# Finding the thickness of a film with (111) faces that gives Ni (fcc) a chosen density of states near the Fermi level

This section looks for the thickness of a film with (111) faces at which Ni (fcc) has a density of states near the Fermi level of 1.592 states/eV per atom. A deviation of 0.004 states/eV per atom is allowed. The calculations use PBE in FLEUR. These calculations start from structures that had already been relaxed with LDA. The calculations can only be done at 5.9, 9.9, 13.8 and 17.8 Å.

The search begins at 13.8 Å. Here the result is 1.606 states/eV per atom. This is too high. One result is not enough to tell which way to change the setting. I therefore tried 17.8 Å, which gives 1.595 states/eV per atom. The target of 1.592 states/eV per atom is met within the tolerance. The search took two runs.